Which of 13 films that contain platinum has a maximum atomic spin moment of 1.74 μB, within 0.09 μB? I calculate the maximum atomic spin moment candidate by candidate with LDA in VASP.

Known values of the density of states near the Fermi level, from earlier calculations, for each candidate:

| candidate | crystal structure | film | DOS within 0.2 eV of the Fermi level (states/eV per atom) |
|---|---|---|---|
| Ni6Pt(100) | C2/m | 5.0 Å | 1.852 |
| FeNi2Pt(110) | Pmmm | 4.1 Å | 1.149 |
| Fe3CoNiPt(11-20) | P3m1 | 6.0 Å | 1.065 |
| CoPt(11-20) | R-3m | 8.0 Å | 1.370 |
| FeCo2Pt3(11-20) | – | 8 Å, Fe at the surface | 1.263 |
| Co2NiPt3(11-20) | – | 8 Å, Ni at the surface | 1.490 |
| Fe2Co3Pt(110) | – | 12 Å, Pt at the surface | 0.987 |
| FeCo2Pt(010) | C2/m | 6.4 Å | 1.295 |
| Fe2CoNi2Pt(100) | – | 12 Å, Pt at the surface | 1.335 |
| Mn5Ga3Pt2(110) | – | 9 Å, Pt at the surface | 0.721 |
| NiPt(10-10) | R-3m | 5.4 Å | 1.850 |
| Ni2Pt(100) | I4/mmm | 5.3 Å | 2.034 |
| Co2Pt3Ir(11-20) | – | 8 Å, Ir at the surface | 1.524 |

I guide the choice by a trend seen in earlier results for films that contain platinum: those with a higher density of states near the Fermi level mostly have a smaller maximum atomic spin moment.

The first candidate is FeCo2Pt(010), which gives 2.82 μB.

Since the result exceeds the target, I choose Ni6Pt(100), with a higher density of states near the Fermi level of 1.852 states/eV per atom. It yields 0.69 μB.

The linear estimate points to a density of states near the Fermi level of about 1.577 states/eV per atom. I take Co2Pt3Ir(11-20), whose density of states near the Fermi level of 1.524 states/eV per atom is nearest among the remaining ones, and get 1.72 μB.

This crystal is the one I was looking for, so the search ends here.